Selecting from crystals of three elements by shear modulus

Among 13 crystals of three elements, which has a shear modulus of 177.3 GPa, within 6.0 GPa? To find out, we calculated the shear modulus of one candidate at a time with PET-OMAD-S in UPET. The following table lists the mean nearest-neighbour distance of each candidate, taken from earlier calculations.

<table>
<tr><th>candidate</th><th>structure</th><th>mean nearest-neighbour distance (Å)</th></tr>
<tr><td>Zr2AlB6</td><td>R-3m</td><td>2.0007</td></tr>
<tr><td>Mg2Sn2As3</td><td>R3m</td><td>2.7173</td></tr>
<tr><td>GaAgO2</td><td>P6_3/mmc</td><td>2.0181</td></tr>
<tr><td>Ti2SiGe</td><td>Pmmm</td><td>2.6193</td></tr>
<tr><td>LuScN2</td><td>C2/m</td><td>2.2612</td></tr>
<tr><td>Ta4VC5</td><td>I4/mmm</td><td>2.1478</td></tr>
<tr><td>ZrCoBi</td><td>half-Heusler</td><td>2.6577</td></tr>
<tr><td>ZrRuSb</td><td>half-Heusler</td><td>2.7130</td></tr>
<tr><td>Sc5AlN6</td><td>P-6m2</td><td>2.0995</td></tr>
<tr><td>Zn2TeSe</td><td>Cm</td><td>2.4891</td></tr>
<tr><td>YGa5N6</td><td>P2/m</td><td>2.0987</td></tr>
<tr><td>Y4Se3S</td><td>Pm-3m</td><td>2.8141</td></tr>
<tr><td>SrMgTe4</td><td>P2_1/c</td><td>2.8947</td></tr>
</table>

Among crystals of three elements, a larger mean nearest-neighbour distance mostly goes with a lower shear modulus, according to earlier results. This guides which candidate to try next.

A first calculation for Ti2SiGe gives 37.6 GPa.

Since the result is too low, we moved to a smaller mean nearest-neighbour distance and calculated Zr2AlB6 (2.0007 Å), obtaining 176.6 GPa.

With this result, the crystal is identified after two runs.